Among 13 crystals of space group Pmm2, one with a formation energy of -0.520 eV/atom, within 0.050 eV/atom, is sought. Each candidate gets its own PBEsol calculation in VASP 6.6.1. The table gives the mean atomic mass of each candidate, known in advance.

| candidate | mean atomic mass (u) |
|---|---|
| AlGaInP3 | 50.7 |
| NiRu3 | 90.5 |
| AlGe2Sn | 72.7 |
| Al3InSb2As2 | 73.6 |
| GeSn2Pb5 | 168.3 |
| Ga4As3P | 66.8 |
| Ca2ZrTiO6 | 31.5 |
| SnPb3S4 | 108.6 |
| MnCo2Ni4Pt | 75.3 |
| Nb2NiPt | 109.9 |
| GaAl3N4 | 25.8 |
| AlIn3Sb2P2 | 84.6 |
| Al8Co3Ni2Cu3 | 43.8 |

Among crystals of space group Pmm2, a higher mean atomic mass has mostly gone with a higher formation energy in earlier results, so that guides which candidate to try.

First candidate: GeSn2Pb5, with a formation energy of 0.247 eV/atom. Since the value is too high, Nb2NiPt is tried next for its lower mean atomic mass of 109.9 u. It gives -0.392 eV/atom. Following a straight line through the last two results, a mean atomic mass of about 98.2 u should fit. NiRu3, with 90.5 u, is the nearest remaining and gives 0.089 eV/atom. The result for NiRu3 moved away from the target, against the rule of thumb, so the mean atomic mass is not all that counts. The search goes on. Since the value is too high, Ga4As3P is tried next for its lower mean atomic mass of 66.8 u. It gives -0.330 eV/atom. The last two results give a linear estimate of about 56.1 u for the mean atomic mass. Among the remaining crystals AlGaInP3 is closest, at 50.7 u. It gives -0.375 eV/atom. The value lies above the target. A lower mean atomic mass is called for, and Al8Co3Ni2Cu3, at 43.8 u, gives -0.489 eV/atom. Found after six runs: this crystal is within the tolerance of the target value.